HSE06 calculations in VASP are run one candidate at a time to find which of 11 crystals that contain tin has a minimum direct gap of 3.805 eV, within 0.100 eV. All calculations start from structures relaxed with r2SCAN+rVV10.

For every candidate, the mean atomic mass is known in advance:

```
candidate     structure  mean atomic mass (u)
GeSnO4            P-3m1                  42.6
SnO            wurtzite                  67.4
Sn3Bi6Te11Se         Cm                 147.3
HfPt2SnSe8         P2/m                 109.9
SnPbF4           P4/nmm                  67.0
SnPBr              P3m1                  76.5
BaSnBr2O2          P4mm                  74.6
Sn8Te3Se4S           Pm                 105.0
Sn8TeS7              Cm                  81.4
PtSn3SeS7          P3m1                  71.2
Sc6Sn3Te11Se         Cm                 100.4
```

For crystals that contain tin, earlier results indicate that the minimum direct gap is mostly smaller where the mean atomic mass is higher, which informs the choice of candidate.

For the first candidate, HfPt2SnSe8, the result is 1.389 eV. Since the result is too low, GeSnO4 is chosen for its lower mean atomic mass (42.6 u). It gives 3.826 eV. The search is complete, since this crystal's result is within the tolerance.